This search determines the biaxial strain in its plane that gives WS2 (single layer) a minimum direct gap of 2.06 eV within 0.02 eV. Each run is a WC calculation in SIESTA 5.4.2. The available settings are limited to -0.8, 0, +0.8 and +1.6 %.

The initial run is at 0 %. It gives 1.95 eV. The value is too low. A single run gives no direction, so a second run follows at +0.8 %, giving 1.84 eV.

The linear estimate from the last two runs is about -0.80 %. The closest setting that can be run is -0.8 %, and it gives 2.07 eV. The result lies close enough to the target of 2.06 eV, so no further run is needed.